For NbP (I4_1md), the biaxial strain in the (110) plane is sought at which the density equals 6.9 g/cm³ to within 0.1 g/cm³. The runs are done with PBEsol in SIESTA 5.4.2. The available settings are limited to -3, -1.5, 0, +1.5 and +3 %.

The search starts at 0 %, which gives 6.6 g/cm³. So far the value was too low. The next setting, -1.5 %, lies on the side indicated by the fact that stretching a crystal usually lowers its density. Its result was 6.7 g/cm³. A linear estimate from the last two results puts the target near -4.5 %. The closest setting is -3 %, which gives 6.9 g/cm³. This lies within the tolerance of the target, so the search ends.